This entry seeks, among 9 crystals of three elements, one with an elastic constant C33 of 59 GPa, within 10 GPa. The elastic constant C33 is calculated for one candidate at a time with MACE-MPA-0 in MACE 0.3.16. From earlier calculations, the mean nearest-neighbour distance of every candidate is already known:

| candidate | structure | mean nearest-neighbour distance (Å) |
|---|---|---|
| GdB5C | P4mm | 1.80 |
| In2AuSb3 | P-3m1 | 2.93 |
| Sc5CoSb3 | P6_3/mcm | 2.79 |
| Ga6AsN5 | P3m1 | 2.01 |
| GaInP2 | P3m1 | 2.45 |
| LuYO3 | P-3m1 | 2.25 |
| Li6NCl3 | P-3m1 | 2.27 |
| AuSbO2 | R-3m | 2.13 |
| Ti2CO | R-3m | 2.13 |

Among crystals of three elements, a larger mean nearest-neighbour distance has mostly gone with a lower elastic constant C33 in earlier results, and the search uses this to choose. Starting with LuYO3 gives 192 GPa. Too high a value calls for a larger mean nearest-neighbour distance. The candidate GaInP2, with 2.45 Å, is calculated next and gives 129 GPa. Linear estimate: a mean nearest-neighbour distance near 2.67 Å. The closest remaining candidate is Sc5CoSb3, at 2.79 Å, with a result of 97 GPa. Since the result exceeds the target, In2AuSb3 follows, its mean nearest-neighbour distance being larger at 2.93 Å. The result is 55 GPa. That value meets the target of 59 GPa, so this crystal is the one looked for.